Among 10 crystals of space group P3m1, one with a minimum direct gap of 0.66 eV, within 0.06 eV, is sought. The minimum direct gap is obtained with WC in Quantum ESPRESSO 7.5, one candidate per run. The mean atomic mass is already known for every candidate and is listed below.

```
candidate  mean atomic mass (u)
InAlSb2                    96.3
Al2InSb3                   89.0
LaAlP2                     57.0
MgPbSeS                    85.6
AlBN2                      16.5
MgHgSe2                    95.7
CaMg2AsP                   38.9
BaMg2AsP                   58.4
SrMg2AsP                   48.4
Zn3CdSe4                   78.1
```

The candidates are crystals of space group P3m1. For such crystals of space group P3m1, earlier results link a higher mean atomic mass with a smaller minimum direct gap in most cases. The choice relies on this link.

Starting with InAlSb2, the result is 0.40 eV.

The value falls short of the target, so the search moves to a lower mean atomic mass. Al2InSb3, at 89.0 u, gives 0.66 eV.

The value falls inside the tolerance. This is the crystal the search was for.